Which strain along [110] under uniaxial stress gives MgHg4S5 (I-4) a uniaxial stress of -1.0 GPa, within 0.1 GPa? Runs with PBEsol in VASP 6.6.1 settle the question. Calculations are available only at the following settings: -3, -1.5, +1.5 and +3 %.

The search begins at +1.5 %, with a result of 0.5 GPa. It is known that more stretching needs more tensile stress. As the value is too high, the search moves to -1.5 % and obtains -0.5 GPa. A straight line through the two latest runs gives about -3.0 %. Rounded to the nearest setting, -3 %, the run yields -1.0 GPa. The value falls inside the tolerance around the target, -1.0 GPa, and the search ends.